### Matching a set minimum direct gap among crystals of space group Cm

This search covers 13 crystals of space group Cm. It seeks a minimum direct gap of 1.652 eV (tolerance 0.200 eV) and calculates it with r2SCAN in VASP for one candidate at a time. Candidates and their volume per atom, known from earlier calculations:

```
candidate	volume per atom (Å³)
Sc2GeSnO7	13.432
Hf2TiGeO8	12.933
Mg2SiSnO6	11.581
Ge2As2Te3S2	27.618
ZnCd6Te6Se	33.283
Mg3Zn3Cd2O8	12.906
BeCd5SeS5	23.873
Al3GaO6	9.614
AlGa4InSb6	29.993
GaAgHg2Se3S	26.284
Ga6SbAs2P3	22.353
Mg2ZnCdSe4	25.904
Sc2TiGeO7	12.864
```

Among crystals of space group Cm, a larger volume per atom has mostly gone with a smaller minimum direct gap in earlier results, and the choice follows this.

The first candidate is Sc2TiGeO7. Its minimum direct gap comes out at 4.709 eV.

Too high. Next comes Ge2As2Te3S2, with a larger volume per atom of 27.618 Å³, giving 0.371 eV.

Joining the last two results by a straight line points to a volume per atom of about 23.261 Å³. Among the rest, BeCd5SeS5, at 23.873 Å³, is closest. Its result is 1.691 eV.

This is the crystal that was sought, and the search ends.